**Finding a crystal with a given mean nearest-neighbour distance among crystals of space group R-3m**

This record follows a search through 16 crystals of space group R-3m for a mean nearest-neighbour distance of 3.00 Å, within 0.04 Å. Each candidate is calculated in turn with PW91, using SIESTA.

For all candidates the mean atomic mass is already known. It is listed here.

| candidate | mean atomic mass (u) |
|---|---|
| AuSbO2 | 88 |
| Ni4CuPdSn2 | 80 |
| LiAlO2 | 16 |
| NbAlC2 | 36 |
| KCu4As2 | 63 |
| Ta3Nb2Ru3 | 129 |
| CuPt | 129 |
| NaNbO2 | 37 |
| NaBiSe2 | 97 |
| AlCu | 45 |
| Pb2SeS | 131 |
| La2GaAgAu4 | 155 |
| Li5Zr2 | 31 |
| MgCuO2 | 30 |
| NbMoN2 | 54 |
| LiRhO2 | 35 |

For crystals of space group R-3m, earlier results suggest that a higher mean atomic mass usually comes with a larger mean nearest-neighbour distance, and the search follows this.

Starting with AlCu, we obtain 2.61 Å.

Too low. Moving to a higher mean atomic mass, the search takes NaBiSe2, at 97 u, which returns 3.01 Å.

This is the crystal we were looking for, and the search ends here.